The aim is the pressure that brings the lattice parameter a of TiPd4Ge (P-6m2) to 4.314 Å, within 0.003 Å. Calculations with AM05 in VASP answer this. Runs exist for 0, 3, 6 and 9 GPa and for no other setting.

We start at 0 GPa, which gives 4.334 Å. Because pressure usually shortens the lattice parameters, a value that is too high calls for 3 GPa. This gives 4.313 Å. The target of 4.314 Å is thus met within tolerance, after two runs. By interpolation, the value would be exactly 4.314 Å at about 2.86 GPa.